Among 12 crystals that contain titanium, the goal is an electronic permittivity of 6.516, within 0.080. Candidates are calculated individually with LDA using VASP 6.6.1. Before these calculations, the structures had been relaxed with a different method, r2SCAN. Here is the band gap for each candidate, taken from earlier calculations:

\begin{tabular}{lr}
\hline
candidate & band gap (eV) \\
\hline
Sc2TiSnO7 (Cm) & 4.061 \\
Sr2TiO4 (I4/mmm) & 1.917 \\
Ti2SnPbO6 (I4mm) & 1.038 \\
Sr3HfTiO7 (I4mm) & 1.784 \\
BaTiO3 (R3m) & 2.387 \\
TiO2 (rutile) & 1.768 \\
SrTi2PbO6 (Pmm2) & 2.006 \\
CaTiO3 (R-3) & 3.600 \\
PbTiO3 (P4mm) & 1.678 \\
TiSnO3 (P4mm) & 0.879 \\
SrCaTi2O6 (R3) & 3.531 \\
Ba2ZrTiO6 (Fm-3m) & 2.272 \\
\hline
\end{tabular}

In crystals that contain titanium, the band gap and electronic permittivity have tended to move in opposite directions in earlier results: a larger band gap mostly means a lower electronic permittivity. That guides the search. Starting with Sr3HfTiO7, the calculated electronic permittivity is 4.828. Since the result is too low, I moved to a crystal with a smaller band gap, namely TiSnO3 (0.879 eV), which gives 6.808. The linear estimate from the last two results is a band gap of roughly 1.012 eV. Ti2SnPbO6, with 1.038 eV, is the closest of those left, and its result is 6.600. Too high, so the next choice is PbTiO3, whose band gap is larger at 1.678 eV. The result is 6.574. With this result the crystal counts as a match for 6.516, and no further candidates need to be checked.